Objective: a surface energy of 1.68 J/m² ± 0.05 J/m² among 12 films with (11-20) faces. Method: MACE-MPA-0 in MACE 0.3.16, one candidate per run. The candidates and their mean nearest-neighbour distances, as obtained in earlier calculations, are listed here.

| candidate | crystal structure | film | mean nearest-neighbour distance (Å) |
|---|---|---|---|
| GaP(11-20) | wurtzite | 7.8 Å | 2.34 |
| GaIn2As3(11-20) | P3m1 | 6.3 Å | 2.56 |
| InP(11-20) | wurtzite | 8.4 Å | 2.54 |
| Si2GeC(11-20) | P3m1 | 5.2 Å | 2.02 |
| ZnNiSe2(11-20) | R-3m | 5.4 Å | 2.43 |
| LaYS3(11-20) | P3m1 | 9.0 Å | 2.69 |
| LaYO3(11-20) | P3m1 | 3.8 Å | 2.20 |
| In5AsP4(11-20) | R3m | 8.5 Å | 2.55 |
| Ti(11-20) | hcp | 5.8 Å | 2.70 |
| Tl3ICl2(11-20) | P-6m2 | 9.2 Å | 3.07 |
| Al2Ga2PN3(11-20) | P3m1 | 6.6 Å | 1.92 |
| AlGa2N3(11-20) | P3m1 | 6.3 Å | 1.87 |

Among films with (11-20) faces, a larger mean nearest-neighbour distance has mostly gone with a lower surface energy in earlier results, and the search uses this to choose the next candidate.

Run 1: LaYS3(11-20), 0.55 J/m². The value falls short of the target. Next is AlGa2N3(11-20), which has a smaller mean nearest-neighbour distance (1.87 Å). Result: 1.71 J/m². This crystal meets the target, and no further candidates need to be checked.